Which pressure gives the target density for MgTe (P4_2/mnm)

The question was at which pressure the density of MgTe (P4_2/mnm) reached 3.62 g/cm³, within 0.01 g/cm³. I answered it with calculations using PBEsol in the unnamed code. The set of settings open to calculation was 0, 0.5, 1 and 1.5 GPa, and nothing else.

The first run, at 0.5 GPa, gave 3.68 g/cm³.

Since pressure raises the density and the current value was too high, the next run went to 0 GPa. That run gave 3.62 g/cm³. At 0 GPa the result was 3.62 g/cm³, which met the target of 3.62 g/cm³. That made two runs altogether.